Task: among 9 crystals that contain chromium, find one whose minimum optical phonon frequency is 154 cm⁻¹, within 4 cm⁻¹. The minimum optical phonon frequency comes from rigid-ion Morse calculations in LAMMPS, done one at a time. The table below gives the bulk modulus of every candidate, taken from earlier calculations.

<table>
<tr><th>candidate</th><th>structure</th><th>bulk modulus (GPa)</th></tr>
<tr><td>LiTiCrO4</td><td>Imma</td><td>144.17</td></tr>
<tr><td>CaCr4CoO8</td><td>F-43m</td><td>171.02</td></tr>
<tr><td>CrFe3O6</td><td>R3</td><td>231.40</td></tr>
<tr><td>CrFeO3</td><td>R3c</td><td>233.37</td></tr>
<tr><td>MgCr4NiO8</td><td>F-43m</td><td>188.47</td></tr>
<tr><td>ZnCr4CoO8</td><td>F-43m</td><td>188.20</td></tr>
<tr><td>CrCuSn2O6</td><td>R3</td><td>144.65</td></tr>
<tr><td>CrFeO3</td><td>R32</td><td>233.33</td></tr>
<tr><td>Cr3FeO6</td><td>R3</td><td>235.47</td></tr>
</table>

The search relies on a trend seen in earlier results for crystals that contain chromium. Those with a higher bulk modulus mostly have a higher minimum optical phonon frequency.

The search starts with ZnCr4CoO8, which gives 161 cm⁻¹.

The result is above the target. A crystal with a lower bulk modulus is next, CaCr4CoO8 at 171.02 GPa, and it gives 155 cm⁻¹.

This is the crystal the search was aiming for.